Which of the 8 crystals of space group P4/nmm that contain fluorine has a band gap within 0.10 eV of 1.17 eV? I calculated the candidates in turn with r2SCAN+D3(BJ), using VASP 6.6.1.

Listed here is the volume per atom of each candidate, as obtained in earlier calculations.

```
candidate  volume per atom (Å³)
BaSnF4                     16.8
SrBiS2F                    22.6
BaCuSeF                    20.0
SrPbF4                     15.9
BaCuTeF                    22.5
CaPbF4                     15.1
BaCuSF                     18.6
BaPbF4                     17.1
```

For crystals of space group P4/nmm that contain fluorine, previous results indicate that the volume per atom and the band gap tend to move in opposite directions: where the volume per atom is larger, the band gap is mostly smaller. This informs the order of candidates.

For the first candidate, CaPbF4, the band gap comes out as 4.56 eV.

The value is too high. Moving to a larger volume per atom, the next candidate was BaCuTeF, with 22.5 Å³, and it gave 1.21 eV.

The result agrees with 1.17 eV, which identifies this crystal as the one sought.